## Maximum zone-centre phonon frequency without LO shift of BaSi2 (CdI2 type) as a function of biaxial strain in the (0001) plane

For BaSi2 (CdI2 type), we look for the biaxial strain in the (0001) plane that gives a maximum zone-centre phonon frequency without LO shift of 460.5 cm⁻¹ within 3.0 cm⁻¹. The maximum zone-centre phonon frequency without LO shift is calculated with PBE, using VASP 6.6.1. For this question, the set of allowed settings is fixed: -4.5, -3, -1.5 and 0 %.

The first setting tried is 0 %, which gives 390.3 cm⁻¹. The result of the first run, made at the edge of the range of settings, was below the target. This leaves settings on one side only. Of these, -3 % is run next, with the result 438.5 cm⁻¹.

A linear estimate from the last two runs puts the target near -4.4 %. We use the closest available setting, -4.5 %. It gives 459.6 cm⁻¹. The result meets the target of 460.5 cm⁻¹ within the tolerance. The search stops here.